This section follows a search for the thickness of a film with (010) faces that gives TaVO5 (P2_1/m) a surface energy of 0.75 J/m², within 0.01 J/m², the surface energy being calculated with r2SCAN+rVV10 in the unnamed plane-wave code. Runs are possible at no settings other than 3.7, 5.6, 7.5 and 9.3 Å, so the question can be answered only to within the spacing of this set.

Starting at 7.5 Å, one obtains 0.78 J/m². This is too high, and since a single run does not show which way to go, a second run is made at 9.3 Å. It gives 0.94 J/m². The last step went the wrong way, so the next run is made on the other side, at 5.6 Å. It gives 0.75 J/m². This meets the target 0.75 J/m² within the tolerance, which concludes the search after three runs.